For CsNaPdI2Br4 (I-4m2), we search for the pressure that gives a mean nearest-neighbour distance of 2.79 Å, with a tolerance of 0.01 Å. The calculations use r2SCAN in the unnamed plane-wave code. Runs can only be done at the following settings: 0, 1.5, 3 and 6 GPa.

The first setting is 0 GPa, which gives 2.84 Å. It helps to remember that pressure usually brings the atoms closer together. Our value is too high, so 3 GPa is the next setting on the right side, and it gives 2.78 Å. The result lies within the tolerance, which completes the search. Between the runs, an interpolation puts exactly 2.79 Å at roughly 2.50 GPa.